### Finding the thickness of a film with (010) faces that gives W2MoSi4Ge2 (Imm2) a wanted mean nearest-neighbour distance

This entry determines, by PBE calculations in the unnamed plane-wave code, the thickness of a film with (010) faces at which W2MoSi4Ge2 (Imm2) attains a mean nearest-neighbour distance of 2.602 Å within 0.002 Å. I can only run calculations at the following settings: 4.9, 9.8, 14.7 and 19.6 Å.

A first calculation at 4.9 Å yields 2.504 Å.

The first run used a setting at one end of the available range, and its result was too low. Only the settings on one side of it are left, so I run 14.7 Å next. It gives 2.597 Å.

The change was in the right direction but too small, so I take 19.6 Å next and obtain 2.603 Å.

The result falls inside the tolerance, and I stop the search at this point.